Question: which of 9 films that contain gallium has an ionisation energy of 5.4 eV, within 0.1 eV? We calculate the ionisation energy with PBEsol in GPAW, one candidate at a time. Before these calculations, the structures had been relaxed with PBE. Earlier calculations give the band gap for each candidate, as follows.

```
candidate,crystal structure,film,band gap (eV)
Ga2SbAsP2(100),Imm2,5.9 Å,0.34
GaAs(10-10),wurtzite,7.0 Å,1.08
GaInO3(0001),R-3,14.3 Å,1.54
GaN(110),zinc blende,9.6 Å,1.51
Al2Ga2AsN3(010),Cm,6.8 Å,1.34
GaP(11-20),wurtzite,7.8 Å,1.71
GaAlSb2(11-20),R3m,4.4 Å,1.16
Ga4SbAsP2(11-20),–,"8 Å, As at the surface",1.26
GaInSbP(11-20),R3m,8.6 Å,0.88
```

Earlier results on films that contain gallium link the two properties. Where the band gap is larger, the ionisation energy is mostly higher as well, and this guides which candidate to try.

We start with GaN(110), which gives 5.9 eV.

The result is above the target, so we move to a smaller band gap. GaAs(10-10) has 1.08 eV and gives 5.0 eV.

On a straight line through the last two points, the target needs a band gap of roughly 1.27 eV. Nearest among those left: Ga4SbAsP2(11-20), at 1.26 eV. It gives 5.1 eV.

The result is below the target, so we move to a larger band gap. Al2Ga2AsN3(010) has 1.34 eV and gives 5.2 eV.

After four runs, the search ends without a match. The rule behind the search, together with the results, puts the band gap of the wanted crystal between 1.34 eV and 1.51 eV, and no candidate we have not yet tried lies in that interval. The nearest result was for Al2Ga2AsN3(010), with 5.2 eV.